# Pressure required for a target density in ZrTiN2 (P4/mmm)

The question considered is which pressure brings the density of ZrTiN2 (P4/mmm) to 6.51 g/cm³, with a tolerance of 0.01 g/cm³. It is answered by PBEsol calculations in VASP. Results exist for the settings 0, 1.5, 3 and 6 GPa only. Intermediate settings were not computed.

A first calculation at 0 GPa gives 6.48 g/cm³. As pressure raises the density, and the value obtained so far was too low, the search continued with 3 GPa. The result was 6.55 g/cm³.

On a straight line through the last two results, the target lies at approximately 1.3 GPa. At 1.5 GPa, the closest available setting, the value is 6.51 g/cm³. As the result falls within the tolerance, the search is complete.

All of the runs described in this section appear in the table below, ordered as they were performed.

\begin{tabular}{lr}
\hline
pressure (GPa) & density (g/cm³) \\
\hline
0 & 6.48 \\
3 & 6.55 \\
1.5 & 6.51 \\
\hline
\end{tabular}